This page records a search among 9 crystals of two elements for an effective hole mass of 0.17 mₑ, with a tolerance of 0.01 mₑ. Each candidate is calculated in turn with GLLB-SC in GPAW. The crystal structures were relaxed beforehand with r2SCAN.

The minimum direct gap of each candidate is already known from earlier calculations and is listed below.

| candidate | minimum direct gap (eV) |
|---|---|
| CuI (zinc blende) | 2.614 |
| BP (zinc blende) | 4.096 |
| BeS (P4_2/mnm) | 5.937 |
| AlP (zinc blende) | 4.735 |
| GaP (zinc blende) | 2.983 |
| Ga2Se3 (Cc) | 2.235 |
| Ga3Ru (P4_2/mnm) | 1.031 |
| GeTe (P6_3/mmc) | 0.636 |
| InP (zinc blende) | 1.368 |

For crystals of two elements, previous results suggest that the effective hole mass is usually larger when the minimum direct gap is larger. This steers the search.

A first calculation, for BeS, yields an effective hole mass of 0.69 mₑ. The result is too high. Choosing a smaller minimum direct gap, we take GeTe, whose minimum direct gap is 0.636 eV, and get 0.09 mₑ. From a straight line through the last two results, the minimum direct gap we want is about 1.343 eV. The nearest remaining candidate is InP (1.368 eV), giving 0.17 mₑ. That makes this the crystal we were after, and the search is complete.